The question here is which pressure gives TlBiSe2 (R-3m) a volume per atom of 26.772 Å³, within 0.200 Å³. We calculate the volume per atom with r2SCAN, using VASP. We can only run the calculations at 0, 1.5, 3 and 6 GPa.

We start at 1.5 GPa and obtain 29.133 Å³. The current value is too high, and pressure lowers the volume per atom. The next setting is therefore 6 GPa. It returns 26.879 Å³. Since the value is within the tolerance, the search ends.